The search is for a crystal among 14 crystals that contain aluminium whose band gap is 1.03 eV within 0.10 eV. Calculations with LDA in SIESTA are done for one candidate at a time. All structures were relaxed with PBE before these calculations were carried out. For each candidate, the mean atomic mass is already available:

| candidate | mean atomic mass (u) |
|---|---|
| BaAl2SnO6 (P4/mmm) | 40.60 |
| TaNbAl2Pb4O12 (I4/mmm) | 67.43 |
| AlGaIn2O6 (Cm) | 42.23 |
| BaAl2SnO6 (Imm2) | 40.60 |
| Al6AsPN4 (Cm) | 26.98 |
| Al5GaAs5P (Cm) | 50.85 |
| AlPO4 (P3_121) | 20.33 |
| Ta3AlC2 (P6_3/mmc) | 98.98 |
| AlSb5P6 (Pm) | 68.47 |
| AlBiO3 (R-3) | 56.79 |
| YScAl2N4 (Pmm2) | 30.48 |
| YAl5N6 (C2/m) | 25.65 |
| Al5AsP4 (I-4) | 33.37 |
| AlCu4Si (P-6m2) | 51.54 |

The choice was guided by a trend seen in earlier results for crystals that contain aluminium: a higher mean atomic mass mostly comes with a smaller band gap.

For AlPO4, taken as the first candidate, 5.39 eV is obtained.

To bring the result down, AlSb5P6 was tried, having a higher mean atomic mass of 68.47 u. It gives 0.00 eV.

The linear estimate based on the last two points gives a mean atomic mass of about 59.27 u. Among the candidates not yet calculated, AlBiO3 is closest at 56.79 u. It gives 3.01 eV.

A linear estimate from the last two results places the target near a mean atomic mass of 64.47 u. The closest remaining candidate is TaNbAl2Pb4O12, at 67.43 u, which gives 1.09 eV.

This is therefore the crystal that was being looked for, with the target of 1.03 eV met within tolerance.